## A search for a given Young's modulus among crystals of space group Pm that contain tin

In this exercise, the Young's modulus of 12 crystals of space group Pm that contain tin is calculated one at a time with PET-OMat-S in UPET 0.3.1 until one comes within 5 GPa of 42 GPa. For each candidate, the mean nearest-neighbour distance was obtained in earlier calculations. The values are collected here.

```
candidate      mean nearest-neighbour distance (Å)
Co3Mo3Si2GeSn                               2.3590
Si5Sn2C                                     2.2223
Cu3Au3Sn2                                   2.7087
V3Co3Si2GeSn                                2.3499
Cu5Au3Sn8                                   2.6527
Nb3Co3Si2GeSn                               2.3960
Sr4Ca4GeSn3                                 3.2456
InCuAg4Sn2                                  2.8200
Si3Sn3N8                                    1.8270
YMgGaSnN4                                   2.0673
Si3GeSn2N8                                  1.8001
Ti4Ni4Si2GeSn                               2.4301
```

Among crystals of space group Pm that contain tin, earlier results show that a larger mean nearest-neighbour distance mostly goes with a lower Young's modulus. We use this to choose the next candidate.

As a first candidate, Nb3Co3Si2GeSn gives 144 GPa.

Since the result is too high, we pick a crystal with a larger mean nearest-neighbour distance, namely Sr4Ca4GeSn3 (3.2456 Å), and get 44 GPa.

Here the search ends, since this is the crystal we wanted.